Adjusting the biaxial strain in the (001) plane to reach a required mean nearest-neighbour distance of Si4Ge3Sn3 (Imm2)

At which biaxial strain in the (001) plane does the mean nearest-neighbour distance of Si4Ge3Sn3 (Imm2) come to 2.4965 Å, within 0.0020 Å? This was determined from PBE calculations in VASP. The available settings are limited to -1.5, -0.75, 0, +0.75 and +1.5 %.

The first run, at 0 %, gives 2.5115 Å. The value so far is too high. Since stretching a crystal usually moves its atoms apart, the next run uses -0.75 %, which gives 2.5033 Å.

From a straight line through the two most recent results, the target should be met near -1.37 %. The run was made at -1.5 %, the nearest possible setting, giving 2.4952 Å. The result is close enough to the target of 2.4965 Å, and three runs were needed in total.